Biaxial strain in the (0001) plane as a route to a target strain normal to the plane in Rh3W (P6_3/mmc)

Task: find the biaxial strain in the (0001) plane that gives Rh3W (P6_3/mmc) a strain normal to the plane of -1.35 %, within 0.10 %. The answer comes from PBE calculations done in VASP. The available settings are -2, -1, +1 and +2 %, and no others can be run.

The first run, at -1 %, gives 0.69 %.

So far the result is too high. It is known that a crystal that is stretched in a plane usually gets thinner across it. This points to +2 % as the next setting, which gives -1.41 %. That lies within the tolerance around the target of -1.35 %. The search stops here.